## Finding a crystal with a given density among crystals that contain titanium

Which of 12 crystals that contain titanium has a density of 13.70 g/cm³, within 0.20 g/cm³? I calculate the density with HSE06 in the unnamed plane-wave code, one candidate at a time.

The mean atomic mass of all candidates is known beforehand. It is given in the following table.

| candidate | mean atomic mass (u) |
|---|---|
| ZrHfTi2N4 (Pmm2) | 53 |
| TiSn3O8 (C222) | 44 |
| Ti3Cu2W (P4/mmm) | 76 |
| Ti2Co3PtIr2 (C2/m) | 107 |
| Ti4C3O (R-3m) | 30 |
| TiVCN (R3m) | 31 |
| Ti3Al (Cu3Au type) | 43 |
| TiAl3 (P6_3/mmc) | 32 |
| HfTiCN (R3m) | 63 |
| BaTiO3 (Amm2) | 47 |
| Ti3Co2Cu (P4/mmm) | 54 |
| ZrTiC2 (R-3m) | 41 |

Earlier results for crystals that contain titanium show that those with a higher mean atomic mass mostly have a higher density. I use this to choose the next candidate. The first candidate is Ti3Al, with a density of 4.31 g/cm³. That is too low, so I take a crystal with a higher mean atomic mass next: Ti2Co3PtIr2, whose mean atomic mass is 107 u. It gives 13.69 g/cm³. With this crystal the search is complete after two runs.